The Fermi velocity of crystals of three elements and a search for a set value

Among 14 crystals of three elements, we search for a Fermi velocity of 7.948 ×10⁵ m/s, with a tolerance of 0.300 ×10⁵ m/s. The Fermi velocity is calculated for one candidate after another, with r2SCAN in GPAW. The following table gives the mean nearest-neighbour distance of every candidate, taken from earlier calculations.

```
candidate          mean nearest-neighbour distance (Å)
ZrTiSi2 (Pmmm)                                   2.712
CoAuSn2 (P-3m1)                                  2.619
Li2TiAl (Heusler)                                2.676
FeCo2Pd (C2/m)                                   2.523
ZnRu2Ge (P4/mmm)                                 2.576
Cu2AgGe (Heusler)                                2.646
Mg2CuGe (F-43m)                                  2.809
WSiC2 (P-4m2)                                    1.947
LiPd2Ge (Heusler)                                2.614
Pt2TeSe (P4/mmm)                                 2.696
LaInAg2 (Heusler)                                3.118
AuHg2Bi (F-43m)                                  3.153
HfAlPd2 (Heusler)                                2.768
TiVGe2 (R-3m)                                    2.524
```

Among crystals of three elements, a larger mean nearest-neighbour distance mostly goes with a higher Fermi velocity. This is known from earlier results. It guided my choice.

1. For ZrTiSi2, the first candidate, we get 4.939 ×10⁵ m/s.
2. This is too low. So we pick a crystal with a larger mean nearest-neighbour distance: LaInAg2, with 3.118 Å. It gives 6.687 ×10⁵ m/s.
3. The value is too low, so the next crystal needs a larger mean nearest-neighbour distance. We try AuHg2Bi (3.153 Å) and get 8.111 ×10⁵ m/s.

This is within the tolerance of the target. So this is the crystal we were looking for.